### InPt3 (Cu3Au type): setting the in-plane stress by varying the biaxial strain in the (111) plane

At which biaxial strain in the (111) plane does the in-plane stress of InPt3 (Cu3Au type) come to -3.3 GPa, within 0.6 GPa? This was determined from PBEsol calculations in GPAW. The available settings are limited to -1.6, -0.8, +0.8 and +1.6 %.

Starting at +0.8 %, the result is 2.7 GPa. The value so far is too high. Since more stretching needs more tensile stress, the next run uses -1.6 %, which gives -6.7 GPa.

The linear estimate based on the last two points is about -0.73 %. Since -0.8 % is the nearest setting that can be used, it was run next and yields -3.1 GPa. The target of -3.3 GPa is thus met within tolerance, and the search stops here.